## Density of ZnCdSe2 (R3m) as a function of biaxial strain in the (0001) plane

For ZnCdSe2 (R3m), the biaxial strain in the (0001) plane is sought that gives a density of 5.018 g/cm³ to within 0.010 g/cm³. Each setting is evaluated with PW91 in SIESTA 5.4.2. Runs can be carried out at 0, +1.5, +3 and +4.5 %, and at no other settings.

Starting at 0 %, the calculation returns 5.197 g/cm³. It is known that stretching a crystal usually lowers its density. With the current value too high, the search therefore continues at +1.5 %, where the result is 5.107 g/cm³. According to a linear estimate from the last two runs, the target lies at about +3.0 %. A run at the nearest available setting, +3 %, gives 5.016 g/cm³. The result is close enough to the target value of 5.018 g/cm³, so the search ends after three runs.